**Identifying which of the crystals of space group P3m1 meets a set maximum zone-centre phonon frequency without LO shift**

Among 16 crystals of space group P3m1, a crystal with a maximum zone-centre phonon frequency without LO shift of 642.93 cm⁻¹, within 20.00 cm⁻¹, was sought. Candidates were calculated one after another using SevenNet-0 in SevenNet. The following values of bulk modulus, one per candidate, came from earlier calculations.

| candidate | bulk modulus (GPa) |
|---|---|
| TiNbCrN3 | 164.61 |
| Ti2AlCu | 110.92 |
| Co2RhMo | 181.11 |
| Co3NiPt | 180.21 |
| Zn5HgSe2S4 | 59.92 |
| Ti2Cu3Ag | 106.22 |
| Zn5PbTe6 | 38.03 |
| GaAlN2 | 190.31 |
| TaWCN | 306.26 |
| GaInCuAgO4 | 129.09 |
| WSiC2 | 229.70 |
| HfSi2C3 | 195.95 |
| MgHg7O8 | 82.57 |
| AlCoCu | 147.35 |
| TiAl2CoNi2 | 174.64 |
| Al3P2N | 104.89 |

Earlier results for crystals of space group P3m1 showed that those with a higher bulk modulus mostly had a higher maximum zone-centre phonon frequency without LO shift. This guided the choice of candidates. For the first candidate, AlCoCu, the calculated maximum zone-centre phonon frequency without LO shift was 375.10 cm⁻¹. Being too low, the value called for a crystal with a higher bulk modulus. WSiC2, at 229.70 GPa, was chosen and gave 813.52 cm⁻¹. The last two results, joined by a straight line, suggested a bulk modulus of about 197.66 GPa. The next run was therefore for HfSi2C3, at 195.95 GPa, and gave 835.35 cm⁻¹. Against the rule of thumb, the value for HfSi2C3 lay further from the target, so bulk modulus was not all that counted. More candidates followed. Since the last result exceeded the target, TiNbCrN3 was tried next, as its bulk modulus of 164.61 GPa was lower. It gave 619.07 cm⁻¹. A straight line through the last two results put the target at a bulk modulus of about 168.07 GPa. Of the remaining candidates, TiAl2CoNi2 came nearest, with 174.64 GPa, and it gave 311.28 cm⁻¹. Contrary to the rule of thumb, TiAl2CoNi2 moved the result away from the target. This showed that bulk modulus alone did not decide the outcome, and the search went on. Since the last result fell short of the target, GaAlN2 was tried next, as its bulk modulus of 190.31 GPa was higher. It gave 660.30 cm⁻¹. With a result within the tolerance around the target of 642.93 cm⁻¹, this crystal was taken as the match after six runs.